**Ni4Si3Ge (Pm): the biaxial strain in the (001) plane that gives the wanted density**

Calculations with LDA in CP2K 2026.2 are used to find the biaxial strain in the (001) plane at which Ni4Si3Ge (Pm) has a density of 7.050 g/cm³, to within 0.010 g/cm³. Calculations are available for -2.4, -1.2, 0, +1.2 and +2.4 % only.

A first run at 0 % gives 6.910 g/cm³. So far the value is too low. −2.4 % is tried next, since stretching a crystal usually lowers its density. It gives 7.055 g/cm³. With this, the tolerance is satisfied. In total, two runs were made.